Question: at which share of Au replaced by Pd does the lattice parameter a of CuAuSn2 (R3) reach 7.288 Å, within 0.010 Å? Calculations with r2SCAN in VASP answer it. Runs can be made only at 0, 33.3, 66.7 and 100 %. Settings in between cannot be run.

Start at 0 %. Result: 7.402 Å. A value that is too high at an end setting leaves one direction open. The search takes that direction. 66.7 % gives 7.186 Å. A straight line through the last two runs reaches the target at about 35 %. The nearest available setting is 33.3 %. It gives 7.284 Å. The result is close enough to the target 7.288 Å. No further run is needed.